Sought is the crystal among 14 crystals of three elements with a maximum atomic spin moment of 6.96 μB, within 0.10 μB. The maximum atomic spin moment is calculated one candidate at a time with PBE+U in VASP. Values of volume per atom already calculated for the candidates are collected in the following table.

\begin{tabular}{lrr}
\hline
candidate & structure & volume per atom (Å³) \\
\hline
Mn4NiO5 & Amm2 & 12.93 \\
Li4FeF7 & F-43m & 12.31 \\
Na2GdSi4 & Ima2 & 22.02 \\
Gd12In3Fe2 & I4/mmm & 28.55 \\
EuAg3Pd2 & P6\_322 & 19.35 \\
CaEuHg & Pnma & 34.43 \\
K2Mn2O3 & P2\_1/c & 16.80 \\
CrIr2O6 & P4\_2/mnm & 10.79 \\
Eu2Al9Ir3 & Cmcm & 17.56 \\
MnFeF5 & C2/c & 13.72 \\
V2Cr2O7 & Ima2 & 11.08 \\
Li6Mn5O12 & C2 & 9.23 \\
MnPbF5 & C2/c & 17.21 \\
CdFeF4 & I4/mcm & 13.05 \\
\hline
\end{tabular}

For crystals of three elements, earlier calculations indicate that the maximum atomic spin moment is mostly larger where the volume per atom is larger. Candidates are selected with this in mind.

1. Gd12In3Fe2 is calculated first, giving 7.08 μB.
2. Since the value is too high, Na2GdSi4 is calculated next for its smaller volume per atom of 22.02 Å³. The result is 7.00 μB.

The crystal sought is thus identified after two runs.